We look for a crystal with a density of 1.32 g/cm³, allowing 0.20 g/cm³. There are 17 candidates, all crystals that contain sodium. The calculations use PBE in VASP, one candidate at a time. The table below gives the known mean atomic mass of each candidate.

| candidate | structure | mean atomic mass (u) |
|---|---|---|
| Na2Ta2AlSi | P4/mmm | 77.2 |
| Na2B3 | P-3m1 | 15.7 |
| NaB3Te | Pm-3m | 36.6 |
| NaF | Pm-3n | 21.0 |
| NaH | WC type | 12.0 |
| Na2Al2O | I4/mmm | 23.2 |
| Rb3NaO2 | P-3m1 | 51.9 |
| NaCl | NiAs type | 29.2 |
| Rb5Na2S | P6/mmm | 63.2 |
| Na3Mo | Im-3m | 41.2 |
| NaAl2Rh3 | P6/mmm | 64.3 |
| NaLaMnMoO6 | P-1 | 40.9 |
| Cs2NaP | P4/mmm | 79.9 |
| Na4AlO | P4/mbm | 22.5 |
| NaRu | P4/mmm | 62.0 |
| NaH2 | P3m1 | 8.3 |
| NaRuS3 | P4mm | 44.0 |

For crystals that contain sodium, those with a higher mean atomic mass mostly have a higher density. This guides the choice.

NaLaMnMoO6 is calculated first. Its density is 5.58 g/cm³. The result is above the target. We pick a crystal with a lower mean atomic mass. This is NaH2, at 8.3 u. It gives 1.11 g/cm³. A straight line through the last two results puts the target at a mean atomic mass of about 9.8 u. Of those left, NaH comes nearest, with 12.0 u. It gives 1.40 g/cm³. The result meets 1.32 g/cm³. This is the crystal we sought, found after three runs.